# Uniaxial stress of PtMo (Pmma) as a function of strain along [001] under uniaxial stress

Task: find the strain along [001] under uniaxial stress that brings the uniaxial stress of PtMo (Pmma) to −3.13 GPa (tolerance 0.30 GPa). Method: MEAM, program: LAMMPS 22 Jul 2025. Only the following settings are available for calculation: -1, -0.5, +0.5 and +1 %.

A first calculation at +1 % returns 2.39 GPa. The value so far is too high. Since more stretching needs more tensile stress, the next run uses +0.5 %. It gives 1.27 GPa.

Fitting a straight line to the last two runs gives roughly −1.46 %. The closest setting is −1 %, where the value is −3.00 GPa. This meets the target −3.13 GPa within the tolerance. The search ends, having taken three runs.

The complete sequence of runs is given in the following table.

| strain (%) | uniaxial stress (GPa) |
|---|---|
| 1 | 2.39 |
| 0.5 | 1.27 |
| −1 | −3.00 |